At which biaxial strain in its plane does the minimum direct gap of Zr2Hf2Se3S5 (single layer) reach 1.139 eV, within 0.030 eV? We answer this with calculations using PBE in CP2K. Runs are available at -1.5, 0, +1.5 and +3 % and at no other settings.

Starting at 0 %, the calculation returns 0.812 eV. The value is below the target, but a single run does not show the direction. A second run at +3 % gives 1.138 eV. This lies within the tolerance, so we are done.